This search concerns Hf2N (rutile): which biaxial strain in the (001) plane gives a volume per atom of 15.6 Å³, within 0.1 Å³? Each run is a PBEsol calculation in VASP. Only the settings 0, +1.2, +2.4 and +3.6 % are available, so the search is limited to these values.

The search opens with a run at +1.2 %, which gives 15.3 Å³.

Because stretching a crystal usually gives it more volume and the current value is too low, the next setting to try is +2.4 %. This yields 15.6 Å³.

The value lies within the tolerance of the target, so no further runs are needed.